For MgZn3Cd2O6 (Cm), which pressure brings the band gap to 2.27 eV, within 0.01 eV? Each trial is an HSE06@PBE calculation in GPAW. The crystal structures were relaxed beforehand with r2SCAN, a different method from the one used here. The available settings are 0, 5, 10 and 15 GPa. There are no runs at any other setting.

The first calculation, at 5 GPa, yields 2.16 eV. 15 GPa next, since the result is too low and a single run shows no direction. It gives 2.26 eV. This lies within the tolerance of the target, and the search is done.